Among 11 iridium-doped crystals, I am looking for one with a maximum gap near the Fermi level of 1.25 eV, within 0.08 eV. I calculate the maximum gap near the Fermi level one candidate at a time with HSE06 in the unnamed code. The table below gives the change in volume per atom of each candidate, as known from earlier calculations.

| candidate | crystal structure | defect | change in volume (%) |
|---|---|---|---|
| Si2N2O | Cmc2_1 | Ir-doped, cell of 60 atoms | 1.147 |
| SiO2 | rutile | Ir-doped, cell of 48 atoms | 2.360 |
| ZnS | P6_3mc | Ir-doped, cell of 48 atoms | 0.169 |
| HfO2 | P4_2/nmc | Ir-doped, cell of 24 atoms | 1.494 |
| SnO2 | P4_2/mnm | Ir-doped, cell of 24 atoms | -1.435 |
| Si3N4 | P6_3/m | Ir-doped, cell of 42 atoms | 1.340 |
| Al2Ru | Fddd | Ir-doped, cell of 48 atoms | 0.215 |
| BaNi2As2O8 | R-3 | Ir-doped, cell of 52 atoms | 0.753 |
| SnS | Pnma | Ir-doped, cell of 32 atoms | -0.962 |
| GaSb | zinc blende | Ir-doped, cell of 32 atoms | -0.436 |
| ZnTe | zinc blende | Ir-doped, cell of 32 atoms | -0.233 |

To choose the next candidate, I relied on earlier results for iridium-doped crystals: in these, a larger change in volume per atom mostly comes with a larger maximum gap near the Fermi level.

First I calculated Ir-doped Si2N2O, and the maximum gap near the Fermi level is 2.18 eV.

The value is above the target. I therefore chose Ir-doped ZnTe, with its smaller change in volume per atom of -0.233 %, and got 1.11 eV.

Drawing a straight line through the two latest results suggests a change in volume per atom of roughly -0.052 %. The closest remaining crystal is Ir-doped ZnS, at 0.169 %, which yields 1.54 eV.

None of my three runs produced the crystal I was after. The results and the search rule place its change in volume per atom between -0.233 % and 0.169 %, and no untried candidate on my list has a value there. The closest was Ir-doped ZnTe, with 1.11 eV.